# Screening films with (010) faces by electron affinity

Among 14 films with (010) faces, we look for one with an electron affinity of 3.88 eV, within 0.10 eV. We calculate candidates one by one with PBE in CP2K. All structures here are relaxed beforehand with PBEsol.

The table lists the band gap of every candidate, taken from earlier calculations.

```
candidate,crystal structure,film,band gap (eV)
Mg5Se2S3(010),Cm,4.1 Å,3.393
CaH2(010),Pnma,7.1 Å,3.118
TaAlO4(010),Pbcn,16.9 Å,3.283
AlGaInAs3(010),Imm2,6.2 Å,0.213
YSc2In2N5(010),Immm,4.7 Å,1.000
KLaC2O6(010),C2/m,7.6 Å,3.517
Ge4Sn2Te3Se3(010),Cm,12.5 Å,0.454
Cd2SnO4(010),Pbam,14.9 Å,0.552
Cd4Te2SeS(010),Cm,6.6 Å,1.562
Li4BrCl3(010),C2/m,3.6 Å,5.060
Si3GeCl(010),–,"13 Å, H-capped, Cl at the surface",0.665
PdS2(010),Pbca,5.6 Å,0.675
AlGaInN3(010),Cm,6.5 Å,1.279
Si3Ge2Sn(010),Imm2,"6.0 Å, H-capped",1.082
```

For films with (010) faces, earlier results link a larger band gap to a smaller electron affinity in most cases. We let this steer the search. The first candidate is Ge4Sn2Te3Se3(010). It gives 4.04 eV. That is too high, so we turn to a crystal with a larger band gap: Si3GeCl(010), with 0.665 eV. It gives 5.10 eV. Contrary to the rule of thumb, Si3GeCl(010) takes us further from the target. Clearly, the band gap is not all that counts. Since the value lies above the target, we move to a larger band gap and take Cd4Te2SeS(010), at 1.562 eV. It yields 3.87 eV. This crystal meets the requirement, and we end the search.